# Setting the ionisation energy of AgCl (rock salt) by way of the thickness of a film with (001) faces

The question is at what thickness of a film with (001) faces the ionisation energy of AgCl (rock salt) equals 6.088 eV, give or take 0.020 eV. Each run is an LDA calculation in GPAW 26.7.0. The crystal structures were relaxed beforehand with r2SCAN. Only a fixed set of settings can be run here: 5.4, 10.9, 16.3 and 21.8 Å.

The search begins at 21.8 Å, with a result of 5.742 eV. Too low on the first run, at the edge of the range. Only one direction is left to search. With 16.3 Å, the result is 5.771 eV. The direction is right but the step was too short. Going further, to 10.9 Å, gives 5.851 eV. That was the right way, though not far enough. A run further on, at 5.4 Å, gives 6.091 eV. That matches 6.088 eV within the tolerance, so no more runs are needed.